**Target density of Cd4HgSe5 (P3m1) by varying the biaxial strain in the (0001) plane**

Question: which biaxial strain in the (0001) plane gives Cd4HgSe5 (P3m1) a density of 5.812 g/cm³, to within 0.010 g/cm³? Runs with VASP at the r2SCAN level settle it. We can run at -1.2, 0, +1.2 and +2.4 % and at no other setting.

A first calculation at 0 % yields 5.965 g/cm³. +2.4 % is run next, because the value is too high and stretching a crystal usually lowers its density. It gives 5.815 g/cm³. The target, 5.812 g/cm³, is met within tolerance, and the search ends.